How the mean nearest-neighbour distance of Sc2MnS4 (spinel) responds to strain along [001] under uniaxial stress

We seek the strain along [001] under uniaxial stress for which the mean nearest-neighbour distance of Sc2MnS4 (spinel) equals 2.4540 Å within 0.0008 Å. The calculations are done with PBE using Quantum ESPRESSO 7.5. Calculations could be carried out at -1.6, -0.8, 0, +0.8 and +1.6 % and at no other settings.

At 0 %, the calculation yields 2.4578 Å.

The result so far is too high. It is known that stretching a crystal usually moves its atoms apart. The next run therefore uses -1.6 %. It gives 2.4515 Å.

A straight line through the last two runs reaches the target at about -0.97 %. The nearest available setting is -0.8 %. It gives 2.4554 Å.

The settings -1.6 % and -0.8 % are neighbours, and their results bracket the target of 2.4540 Å. Both results miss the tolerance. The closest result, 2.4554 Å, comes from -0.8 %. Interpolating linearly between the two gives an estimate of about -1.09 %.

The runs described above are summarised here in the order in which they were performed.

| strain (%) | mean nearest-neighbour distance (Å) |
|---|---|
| 0 | 2.4578 |
| -1.6 | 2.4515 |
| -0.8 | 2.4554 |